**Finding the strain along [1-100] under uniaxial stress at which Al3Ga2As3P2 (R3m) reaches a given minimum direct gap**

Here it is shown how the strain along [1-100] under uniaxial stress can be found at which the minimum direct gap of Al3Ga2As3P2 (R3m) equals 1.13 eV to within 0.01 eV. Each run is a calculation with PBEsol in VASP. Calculations can be run only at the following settings: 0, +1, +2 and +3 %.

The first run is made at +3 %, and a value of 0.94 eV is obtained. The search was started at an extreme setting, and the result came out too low. Only one direction is left open. With +2 %, the next run yields 1.03 eV.

A linear estimate from the last two runs puts the target at about +0.9 %. Since the nearest setting that can be used is +1 %, the next run is made there. It gives 1.12 eV. This is within the tolerance, so the search is complete.

The runs are collected in the following table in the order in which they were carried out.

```
strain (%)  minimum direct gap (eV)
3                              0.94
2                              1.03
1                              1.12
```